A minimum direct gap of 5.2 eV is wanted, within 0.2 eV. The candidates are 11 crystals of space group R3 that contain nitrogen. Each is calculated in turn, with PBE in VASP.

Values of volume per atom from earlier calculations are available for all candidates. They are shown here.

| candidate | volume per atom (Å³) |
|---|---|
| Ga2InN3 | 13.139 |
| Al5GaN6 | 10.818 |
| AlGa5N6 | 11.571 |
| Y2Sc3GaN6 | 14.559 |
| AlB2N3 | 7.503 |
| ScAl5N6 | 11.201 |
| Ge3Sn3N8 | 13.499 |
| Al5BN6 | 9.766 |
| Sc2AlN3 | 12.640 |
| AlIn5N6 | 15.019 |
| Sc5AlN6 | 13.044 |

It has been found for crystals of space group R3 that contain nitrogen that, where the volume per atom is larger, the minimum direct gap is mostly smaller. This guides the search.

The first choice is ScAl5N6, with a result of 3.8 eV. Too low a value is found. Next comes Al5BN6, whose volume per atom is smaller, at 9.766 Å³. The result is 4.3 eV. The result is too low. A smaller volume per atom is therefore sought. AlB2N3 is chosen (7.503 Å³), and it gives 5.2 eV. The crystal sought has therefore been found.